The search asks which of 11 crystals that contain lead has a minimum direct gap of 3.31 eV, within 0.10 eV. The minimum direct gap is calculated with PBE0@PBE in GPAW, one candidate at a time. Structural relaxation was done in a separate, earlier step with PBE, and the values here were computed on the resulting structures.

For every candidate, the mean atomic mass is known in advance and is listed in the following table.

```
candidate,mean atomic mass (u)
MgPbTeSe (P3m1),110
Cs2PbCl6 (Fm-3m),76
ZnSn2PbO6 (Cm),61
SrZr2PbO6 (Amm2),57
SnPbO3 (cubic perovskite),75
Si2PbN4 (Pm),46
HfPb4O6 (R-3c),100
SnPbCl4 (R-3m),78
ZnHgPb6Se8 (P2/m),134
MgPb4Se2S3 (Cm),111
BaZr2PbO6 (P4/mmm),62
```

In earlier results for crystals that contain lead, a smaller minimum direct gap mostly appears together with a higher mean atomic mass, and the search used this relation to decide which candidates to calculate.

Calculating SrZr2PbO6 first yields a minimum direct gap of 5.80 eV.

Since the value lies above the target, the search moves to a higher mean atomic mass and takes MgPbTeSe (110 u), which yields 3.07 eV.

The last two results, joined by a straight line, point to a mean atomic mass of about 105 u. Since HfPb4O6 comes nearest among those left, with 100 u, it is calculated next and gives 3.27 eV.

This crystal is the one that was looked for, and the search stopped here.